At which biaxial strain in the (0001) plane does the volume per atom of Cd3TeSeS (P3m1) come to 30.162 Å³, within 0.080 Å³? This was determined from PBEsol calculations performed in CP2K 2026.2. Runs are available at -1.5, 0, +1.5 and +3 % and at no other settings.

We began at 0 %, which yielded 29.625 Å³.

The value obtained so far was too low. Since stretching a crystal usually gives it more volume, the next run used +1.5 %, which gave 30.125 Å³. With this value inside the tolerance, the search was concluded.